**Target strain normal to the plane for Ag2Au5 (R-3m): search over biaxial strain in the (0001) plane**

The question for Ag2Au5 (R-3m) is which biaxial strain in the (0001) plane gives a strain normal to the plane of 1.786 % within 0.200 %. Runs with EAM in LAMMPS 22 Jul 2025 settle it. Runs are possible only at -1.5, -0.75, +0.75 and +1.5 %, so the answer is limited to these settings.

The search begins at +0.75 %, which gives -0.817 %. The value so far is too low. Since a crystal that is stretched in a plane usually gets thinner across it, the next run moves to -0.75 %. It gives 0.867 %. From the last two runs, a linear estimate gives -1.57 %. At -1.5 %, the closest available setting, the result is 1.760 %. This is within the tolerance, so the search stops here.